Calculations with PET-OMAD-S in UPET 0.3.1 are used to find the biaxial strain in the (001) plane at which the density of CaSn3Se2S2 (P4/mmm) comes to 5.07 g/cm³, allowing a deviation of 0.02 g/cm³. It should be understood that results can be obtained solely at -2, -1, 0, +1 and +2 %.

The initial run is made at 0 %. It gives 5.17 g/cm³. At this stage the result is too high. It is known that stretching a crystal usually lowers its density, and the search therefore moves to +1 %, where the value is 5.08 g/cm³. The deviation from the target is within the tolerance, and the search ends here.